The uniaxial strain along z is sought at which Ti (hcp) has a pressure of 2.5 GPa, with a tolerance of 0.2 GPa. Calculations with r2SCAN in the unnamed plane-wave code decide the question. Runs can be performed at -3, -2.5, -2, -1.5, -1 and −0.5 %, and at no other setting.

Run 1: at −3 %, result 3.7 GPa. It is known that stretching a crystal lowers the pressure in it. With the present value too high, the next run uses −1.5 % and gives 1.8 GPa. The linear estimate based on the last two runs is −2.05 %. At −2 %, the nearest setting available, the result is 2.4 GPa. With this result the target of 2.5 GPa is reached within the tolerance, and the search stops.

A complete record of the runs, in the order carried out, is given below.

```
strain (%)  pressure (GPa)
−3                     3.7
−1.5                   1.8
−2                     2.4
```